At which biaxial strain in the (001) plane does Al2Ga2InP5 (I-4m2) reach a mean nearest-neighbour distance of 2.358 Å, within 0.002 Å? We answer this with PBEsol calculations in VASP. Only the settings -4.5, -3, -1.5 and 0 % are available for runs.

We start at -1.5 % and obtain 2.371 Å. So far the result is too high. Given that stretching a crystal usually moves its atoms apart, -4.5 % is the natural next step, and it gives 2.346 Å. A straight line through the last two runs reaches the target at about -3.1 %. The nearest available setting is -3 %, which gives 2.358 Å. The target of 2.358 Å is thus met within the tolerance after three runs.

The runs described above are listed below in the order they were made.

```
strain (%)  mean nearest-neighbour distance (Å)
-1.5                                      2.371
-4.5                                      2.346
-3                                        2.358
```